Finding the pressure at which B2PN (Cmm2) has a desired lattice parameter a

To establish the pressure at which the lattice parameter a of B2PN (Cmm2) equaled 2.814 Å to within 0.001 Å, a series of PBE+D3(BJ) calculations was run in Quantum ESPRESSO 7.5. Only the settings 0, 1, 2, 3 and 4 GPa were available for the calculations.

The first run, at 3 GPa, gave 2.811 Å. The value obtained so far was too low. Since pressure usually shortens the lattice parameters, the search moved to 1 GPa, which gave 2.818 Å.

Drawing a straight line through the last two points gave an estimate of about 2.1 GPa. The nearest available setting was 2 GPa, which gave 2.815 Å. This value fell within the tolerance, so the search was concluded after three runs.